The task is to find, among 9 crystals that contain lithium, one whose Young's modulus is 35.0 GPa within 8.0 GPa. Candidates are calculated one by one with PBE, using the unnamed code.

Earlier calculations give the volume per atom of each candidate, as listed in the following table.

| candidate | volume per atom (Å³) |
|---|---|
| Li2TaSbO6 (R3) | 10.732 |
| Li2CuWMoO8 (P1) | 11.285 |
| Li6WSnS8 (P-42m) | 28.147 |
| Li2NbSbO6 (R-3) | 10.806 |
| Li2In (Cmcm) | 18.782 |
| Sr3LiNbO6 (R-3c) | 14.393 |
| Li2MgZnAg4 (R-3m) | 16.631 |
| LiCuO2 (C2/m) | 9.821 |
| Li3AlGa2O6 (C2/m) | 8.874 |

For crystals that contain lithium, earlier results link a larger volume per atom to a lower Young's modulus in most cases. The choice of the next candidate follows this rule.

1. The search starts with Li2TaSbO6. Its Young's modulus is 242.5 GPa.
2. Being too high, the value points to a larger volume per atom. Accordingly, Li2In (18.782 Å³) is calculated next, giving 45.2 GPa.
3. Above the target as it is, this result calls for a crystal with a larger volume per atom. The choice falls on Li6WSnS8, with 28.147 Å³, which gives 11.3 GPa.

No further candidate remains whose volume per atom lies between 18.782 Å³ and 28.147 Å³, the range in which the results so far and the rule of the search locate a crystal with 35.0 GPa. The best approach to it was made by Li2In, at 45.2 GPa, and the search is concluded.